The task is to find the biaxial strain in its plane that brings the band gap of PtSe2 (single layer) to 1.38 eV within 0.02 eV. To this end, calculations were performed with PBE in VASP 6.6.1. Only the settings 0, +1.2, +2.4 and +4.8 % are open to calculation in the present work.

The initial run was made at +1.2 % and produced 1.30 eV.

As the value is too low and the direction of the dependence is not yet known, a second run followed at 0 %, with the result 1.38 eV.

The search is therefore complete: 0 % gives 1.38 eV, which meets the target.